Finding the biaxial strain in its plane that sets the mean nearest-neighbour distance of PtPI (single layer)

For PtPI (single layer), the biaxial strain in its plane is adjusted until the mean nearest-neighbour distance comes to 2.5385 Å, within 0.0010 Å. The mean nearest-neighbour distance is calculated with PBEsol in VASP. Runs are available only at 0, +1, +2 and +4 %.

Starting at +2 %, the calculation gives 2.5477 Å. The last result was too high. The next setting was chosen on the side indicated by a known effect. That effect is that stretching a crystal usually moves its atoms apart. With 0 %, the value is 2.5356 Å.

The target lies between the results at 0 % and +2 %. The next run is at +1 %, between them. It gives 2.5415 Å. The result for 0 % lies on one side of 2.5385 Å, and the result for +1 % lies on the other. No setting lies between 0 % and +1 %. Neither result is close enough. The nearer result belongs to 0 % and is 2.5356 Å. A linear estimate for the target setting is about +0.5 %.

All runs are listed below in the order they were made.

| strain (%) | mean nearest-neighbour distance (Å) |
|---|---|
| 2 | 2.5477 |
| 0 | 2.5356 |
| 1 | 2.5415 |